**The minimum optical phonon frequency of PtS2 (CdI2 type) as a function of biaxial strain in the (0001) plane, and where it hits the target**

The aim is to find the biaxial strain in the (0001) plane at which PtS2 (CdI2 type) has a minimum optical phonon frequency of 281.8 cm⁻¹, to within 0.7 cm⁻¹. The runs use PBE+D3(BJ) in GPAW. Only the settings -1, 0, +1 and +2 % are available, so the search is limited to these values.

We start at 0 % and get 292.1 cm⁻¹. That is too high. One run does not show which way to go, so a second run follows at +1 %. It gives 286.1 cm⁻¹.

Following a straight line through the two latest results, the target should lie near +1.7 %. The run at +2 %, the nearest setting, gives 281.9 cm⁻¹. That result is close enough to the target of 281.8 cm⁻¹, and we stop after three runs.